**Selecting crystals of three elements by their effective electron mass**

We looked for an effective electron mass of 1.236 mₑ, within 0.050 mₑ, among 17 crystals of three elements. One candidate at a time was calculated with PBE in Quantum ESPRESSO. Earlier calculations provide the minimum direct gap for every candidate. These values are given in the following table.

| candidate | structure | minimum direct gap (eV) |
|---|---|---|
| Sr4Sb2O | I4/mmm | 1.13 |
| RbBiO2 | R-3m | 1.65 |
| CaCdF4 | R-3m | 4.56 |
| GeSn3O8 | Cmmm | 0.64 |
| CaCu2O2 | I4_1/amd | 1.53 |
| Rb4Br3Cl | Pm-3m | 4.32 |
| Zr3Ge3N8 | Imm2 | 1.11 |
| Cd2HgS3 | P3m1 | 0.31 |
| Zn4TeSe3 | P-43m | 0.94 |
| AlInO3 | R32 | 2.64 |
| MgCd3Se4 | Amm2 | 0.86 |
| Cs2HF | R-3m | 3.45 |
| La2ZnO4 | Cmce | 2.20 |
| Li2CO3 | P6_3/m | 5.38 |
| MgAl2O4 | spinel | 5.12 |
| ZnAl2O4 | spinel | 3.86 |
| CsCuF2 | R-3m | 0.50 |

For crystals of three elements, earlier results indicate that the effective electron mass is mostly larger where the minimum direct gap is larger. The choice of candidates follows this trend.

For the first candidate, CaCu2O2, the effective electron mass came out as 0.252 mₑ. Since the value was below the target, we chose a crystal with a larger minimum direct gap. The choice was Li2CO3, at 5.38 eV, which gave 1.251 mₑ. It is therefore the crystal that was looked for. The search required two runs.